## Finding the shear strain between [100] and [001] at which Mg14AlGa (Amm2) reaches a target mean nearest-neighbour distance

To determine at which shear strain between [100] and [001] the mean nearest-neighbour distance of Mg14AlGa (Amm2) comes to 3.058 Å (within 0.002 Å), we performed a series of PBEsol calculations with VASP. Runs can be carried out only at 0, +1.5, +3 and +4.5 %, with no intermediate settings.

We began at 0 %, which yields 3.061 Å.

With the first run placed at one end of the range of settings and its result too high, all remaining candidates lie on a single side. Among them, +3 % comes next, and it gives 3.039 Å.

The results at 0 % and +3 % enclose the target, so we continued at +1.5 % between them, which gives 3.053 Å.

Between the neighbouring settings 0 % and +1.5 %, the result passes through the target of 3.058 Å, yet neither of them lies within the tolerance. The setting 0 % comes closest, giving 3.061 Å, and a straight line between the two results reaches the target at about +0.6 %.

Each of the runs mentioned above appears in the table below, which preserves the order of execution.

```
strain (%)  mean nearest-neighbour distance (Å)
0                                         3.061
3                                         3.039
1.5                                       3.053
```